The task here is to find the biaxial strain in the (001) plane at which the minimum direct gap of LiSbO2 (Pmma) comes to 2.92 eV, within 0.01 eV. We answer it by calculation with HSE06@PBE in GPAW. The geometry of each crystal comes from an earlier relaxation with PBE, which is a different method from the one used here. For this question the available settings are 0, +1, +2 and +3 %, and the answer must be drawn from among them.

Starting at +1 %, we find 3.09 eV. This is too high, and a single run does not tell us in which direction to move, so a second run is made at 0 %. It gives 3.15 eV. By a linear estimate from the two latest runs the target lies at about +3.8 %, so the next run is made at +3 %, the nearest setting available. It gives 2.92 eV. This lies within the tolerance of the target, so the search ends after three runs.